Calculations with HSE06 in VASP are used to find the strain along [001] under uniaxial stress at which the volume per atom of MgPbP2 (I-42d) equals 26.26 Å³ to within 0.01 Å³. Within this work, runs are possible at 0, +0.8, +1.6 and +2.4 % and at no other settings.

Starting at 0 %, the calculation gives 26.21 Å³. It is known that stretching a crystal usually gives it more volume. With the present value too low, the next run therefore uses +1.6 %, which yields 26.32 Å³. Linear estimation from the last two runs gives about +0.73 %. Of the available settings, +0.8 % lies nearest, and it yields 26.26 Å³. This is within the tolerance, so the search ends here.